## Searching crystals of space group P-3m1 for a target Young's modulus

Using PET-OMAD-S in UPET 0.3.1, we calculate the Young's modulus of 15 crystals of space group P-3m1 one by one until we find a value within 10.00 GPa of 162.49 GPa.

The mean nearest-neighbour distances of the candidates, known from earlier calculations, are as follows:

| candidate | mean nearest-neighbour distance (Å) |
|---|---|
| Cs2PtC2 | 2.21 |
| Y4AlGaN6 | 2.29 |
| Zr2VC3 | 2.22 |
| Si2Sn | 2.46 |
| Al2CuRu3 | 2.54 |
| InAg2Au | 2.88 |
| Ca2MgS3 | 2.72 |
| Ga3Ni2 | 2.41 |
| Ge3SeS2 | 2.70 |
| SnPb2Se3 | 3.01 |
| TaNb2C3 | 2.22 |
| Sn3TeSe2 | 3.01 |
| Lu2ScZn9 | 2.85 |
| La2S3 | 2.85 |
| Hf2TiC2N | 2.23 |

For crystals of space group P-3m1, previous results indicate that the Young's modulus mostly falls as the mean nearest-neighbour distance rises: a larger mean nearest-neighbour distance tends to mean a lower Young's modulus. The choice of candidate follows this trend. First up is SnPb2Se3, with a calculated Young's modulus of 57.34 GPa. Too low. We move to a crystal with a smaller mean nearest-neighbour distance, namely Ca2MgS3 (2.72 Å), which gives 100.81 GPa. The last two results, joined by a straight line, indicate a mean nearest-neighbour distance of about 2.31 Å. The next candidate is therefore Y4AlGaN6, whose mean nearest-neighbour distance of 2.29 Å is closest, and the calculation gives 164.97 GPa. This crystal falls within the tolerance of the target, so the search ends with it.